## Looking through films that contain selenium for a target ionisation energy

Here is how I searched the 10 films that contain selenium for one with an ionisation energy of 6.413 eV, to within 0.040 eV. Each ionisation energy was calculated separately with r2SCAN+D3(BJ) in the unnamed code. From earlier calculations, the mean nearest-neighbour distance of each candidate is already known, as the table below shows.

```
candidate          crystal structure    film  mean nearest-neighbour distance (Å)
BaSe2(010)                      C2/c   4.8 Å                                 2.65
Zn2SeS(11-20)                   P3m1   3.9 Å                                 2.28
NaAuSe(11-20)               P6_3/mmc   8.8 Å                                 2.60
ZnCdSeS(11-20)                   R3m  12.0 Å                                 2.40
InCuSe2(110)                   I-42d  10.2 Å                                 2.42
Zn2BeTeSe2(11-20)               P3m1   4.0 Å                                 2.29
Ba2HfSe4(100)                 I4/mmm  12.8 Å                                 2.77
SrAgBiSe3(010)                P2_1/m  10.4 Å                                 2.74
Ag2HgGeSe4(100)                I-42m  14.7 Å                                 2.45
Zn4CdTe4Se(100)                 Imm2   4.3 Å                                 2.52
```

Since earlier results for films that contain selenium show that a larger mean nearest-neighbour distance mostly comes with a lower ionisation energy, I let this guide the choice.

1. The first candidate was BaSe2(010), with an ionisation energy of 5.505 eV.
2. Being too low, the result pointed to a crystal with a smaller mean nearest-neighbour distance. That was ZnCdSeS(11-20), at 2.40 Å, with a result of 5.909 eV.
3. To bring the value up, the next candidate needed a smaller mean nearest-neighbour distance, so I took Zn2SeS(11-20) (2.28 Å), which gave 6.408 eV.

That matches 6.413 eV, so this crystal is the one the search was after.